At which pressure does the band gap of CdPtH6 (R-3) reach 1.267 eV, within 0.020 eV? Calculations with PBEsol in CP2K answer this. Calculations are available only at the following settings: 0, 1.5, 3 and 6 GPa.

The search begins at 1.5 GPa, where the result is 1.046 eV. The result is too low, but one run says nothing about the direction. A second run at 0 GPa gives 0.911 eV. A linear estimate from the last two runs puts the target at about 4.0 GPa. The nearest setting we can use is 3 GPa, and it gives 1.145 eV. From a straight line through the two most recent results, the target lies at about 4.6 GPa. So the next run is at 6 GPa, the nearest available setting. It gives 1.256 eV. This is within the tolerance of the target, so the search ends here.